So, for GaN (wurtzite), we're looking for the biaxial strain in the (0001) plane where the in-plane stress comes out at 5.34 GPa, within 0.60 GPa. Each run is a PBE+D3(BJ) calculation in SIESTA. Here the choice is fixed in advance: a run is possible at -1.5, -0.75, +0.75 and +1.5 % and at no other setting.

Our first run is at -0.75 %, and it returns -3.19 GPa.

With the value too low, and given that more stretching needs more tensile stress, the next setting to try is +1.5 %. It gives 5.44 GPa.

Here the result is inside the tolerance, and the search is done after two runs.

If we interpolate between the runs, we'd hit exactly 5.34 GPa at roughly +1.474 %.